To find, among 11 crystals that contain nitrogen, the one with an effective hole mass of 0.677 mₑ, within 0.020 mₑ, I calculated the candidates one by one using LDA in CP2K 2026.2.

For each candidate, the minimum direct gap is known from earlier calculations. Here they are:

| candidate | structure | minimum direct gap (eV) |
|---|---|---|
| AlB3P2N2 | P-6m2 | 0.556 |
| Sc2Al2InN5 | C2/m | 1.522 |
| ScIn2BN4 | Cm | 0.750 |
| YScGa2N4 | R-3m | 1.782 |
| ScInN2 | Pmc2_1 | 2.347 |
| MgZnBrN | R3m | 1.238 |
| Sc2AlN3 | Immm | 1.422 |
| In2BN3 | P3m1 | 0.459 |
| ScAlGaN3 | I4mm | 0.651 |
| Sc3Ga2InN6 | C2 | 1.697 |
| Sc2Al2GaN5 | R3m | 2.977 |

The choice was guided by earlier results for crystals that contain nitrogen, where those with a larger minimum direct gap mostly also have a larger effective hole mass.

1. The first candidate was Sc2AlN3, with an effective hole mass of 0.394 mₑ.
2. Since the result was below the target, I moved to YScGa2N4, with a larger minimum direct gap of 1.782 eV, and got 0.688 mₑ.

That makes this crystal the one being looked for, and the search stops here.